Among 12 crystals that contain magnesium, which one has an effective electron mass of 0.354 mₑ, within 0.010 mₑ? We calculate the effective electron mass one candidate at a time with PBE+D3 in SIESTA.

From earlier calculations we already know the band gap of each candidate, which is listed here:

```
candidate,band gap (eV)
Mg4TeS3 (Pm),2.137
Rb2CaMgF6 (Fm-3m),6.755
MgZnSn2O6 (R3),1.656
MgHgBr4 (P-4m2),2.210
Mg2CdHg3Te6 (C2),0.712
MgZnSi2O6 (R3),4.499
Mg5Te4Se (R3m),2.118
MgZn2CdO4 (I4/mmm),0.368
Mg3AsP (Pmm2),1.214
Mg3ZnSe4 (Cm),2.245
MgZnSe2 (Cm),1.982
Mg2SiGeN4 (Pc),3.295
```

What guides the choice is a trend in earlier results for crystals that contain magnesium: where the band gap is larger, the effective electron mass is mostly larger too.

Our first pick is Mg2SiGeN4. It comes out at 0.289 mₑ. We're below the target, so we pick MgZnSi2O6, whose band gap of 4.499 eV is larger. That gives 0.359 mₑ. That settles it: this crystal is the one we were looking for.